Determination of the pressure at which InCuAgSn (Pm) attains a target lattice parameter c

The pressure at which the lattice parameter c of InCuAgSn (Pm) reaches 6.5479 Å, within 0.0100 Å, was sought by calculations at the PBEsol level with VASP. For this search, computations are limited to the settings 0, 1.5, 3, 4.5 and 6 GPa.

The starting point was 0 GPa, for which 6.7157 Å was found.

A value that is too high has been obtained up to this point. Since pressure usually shortens the lattice parameters, the setting 3 GPa is selected next, and the result is 6.6007 Å.

The last two results, joined by a straight line, place the target at about 4.4 GPa. At 4.5 GPa, the nearest setting available, 6.5542 Å was obtained.

The target of 6.5479 Å is thus met within the tolerance, and the search is ended after three runs.